We look for a maximum atomic spin moment of 2.2 μB, to within 0.1 μB, among 8 crystals of space group P6_3/mmc, calculating the candidates one by one with PBE in CP2K 2026.2. The geometries were not relaxed in this step, but earlier with PBEsol.

For each candidate, the density of states near the Fermi level is available from previous calculations and is listed below.

```
candidate  DOS within 0.2 eV of the Fermi level (states/eV per atom)
Mn2Sn                                                          0.540
TiP                                                            0.362
ScMnO3                                                         0.140
BaVS3                                                          0.699
CsCrCl3                                                        0.550
MnSbO3                                                         0.107
Fe2Si                                                          0.857
NiPd3                                                          2.691
```

For crystals of space group P6_3/mmc, earlier results suggest that the maximum atomic spin moment is mostly smaller where the density of states near the Fermi level is higher. We let this guide the search.

The first candidate is NiPd3, and its maximum atomic spin moment comes out as 0.0 μB.

To bring the result up, we choose Fe2Si, whose density of states near the Fermi level is lower at 0.857 states/eV per atom. The calculation gives 2.3 μB.

This crystal meets the target of 2.2 μB within the tolerance, which ends the search after two runs.